Finding the biaxial strain in the (100) plane that gives CO2 (Pnma) a chosen volume per atom

I want to find the biaxial strain in the (100) plane at which CO2 (Pnma) has a volume per atom of 15.29 Å³, within 0.01 Å³. For this I use HSE06+D3 in VASP 6.6.1. For this question I work with the settings -2.25, -1.5, -0.75 and 0 % only, because those are the ones at which a run can be done.

To start, I take −1.5 % and get 15.11 Å³.
Since the value is too low and stretching a crystal usually gives it more volume, I shift to −0.75 %. The result there is 15.18 Å³.
If the value changed linearly, the target would be reached at about +0.43 %. The closest available setting is 0 %. It gives 15.29 Å³.
The result lies within the tolerance of the target, so I am done after three runs.